A crystal with the chosen formation energy among crystals that contain aluminium

This entry searches 10 crystals that contain aluminium for one with a formation energy of −0.3259 eV/atom, allowing 0.0700 eV/atom. I calculate candidates in turn with PBE, using VASP. Earlier calculations provide the volume per atom for all candidates, listed here.

| candidate | structure | volume per atom (Å³) |
|---|---|---|
| Mg3Al9FeSi5 | P-62m | 16.6 |
| Al3Sb3As5P | P3m1 | 28.9 |
| AlIn3Sb3As | Pm | 32.9 |
| AlFePt2 | P4/mmm | 14.4 |
| TbAl4Fe8 | I4/mmm | 13.7 |
| Al3SbAs2 | C222 | 25.7 |
| Zn6Al3GaO12 | Pm | 11.1 |
| KLiTa2Al2Bi2O12 | I4mm | 12.2 |
| Al3FeNi3Cu | P4mm | 11.8 |
| Al2SbP | R-3m | 19.9 |

The choice is guided by earlier results for crystals that contain aluminium. In these, crystals with a larger volume per atom mostly also have a higher formation energy. Starting with AlIn3Sb3As, the formation energy is −0.1308 eV/atom. Above target. The next choice is Al3Sb3As5P, with a smaller volume per atom of 28.9 Å³, giving −0.0591 eV/atom. The result for Al3Sb3As5P moved away from the target, against the rule of thumb, so volume per atom is not all that matters. The search continues. Since the value is too high, a smaller volume per atom is needed. Al3SbAs2 has 25.7 Å³ and gives −0.3535 eV/atom. This is the crystal that was looked for, so the search ends here.